### Search among crystals of space group P2/m for a target Fermi velocity

To find which of 12 crystals of space group P2/m reaches a Fermi velocity of 2.362 ×10⁵ m/s within 0.100 ×10⁵ m/s, we ran PBEsol calculations in FLEUR MaX-R8.1, one candidate at a time. Before these calculations, all structures had already been relaxed with PBE.

We used the known mean atomic mass of the candidates, listed here.

| candidate | mean atomic mass (u) |
|---|---|
| Ti2RuMo | 73.2 |
| Fe2NiPt | 91.4 |
| Fe2CoPt | 91.4 |
| W3Mo | 161.9 |
| Cu3Pt | 96.4 |
| Fe2CoPd | 69.3 |
| TiTaAl2 | 70.7 |
| NiPtRu2 | 114.0 |
| Ti2FeMo | 61.9 |
| MnFeCo2 | 57.2 |
| Fe2CoCu | 58.5 |
| MnCo3 | 57.9 |

The choice followed earlier results for crystals of space group P2/m, in which a higher mean atomic mass was mostly accompanied by a higher Fermi velocity.

The first candidate was TiTaAl2, and its Fermi velocity came out as 2.847 ×10⁵ m/s. Too high. The next candidate, Ti2FeMo, had a lower mean atomic mass of 61.9 u and came out at 3.061 ×10⁵ m/s. This went the wrong way for Ti2FeMo, contrary to the rule of thumb. Clearly the mean atomic mass did not account for everything, and the search continued. Since the result was too high, we chose MnCo3, with a lower mean atomic mass (57.9 u). Its result was 2.388 ×10⁵ m/s. This crystal met 2.362 ×10⁵ m/s, which ended the search after three runs.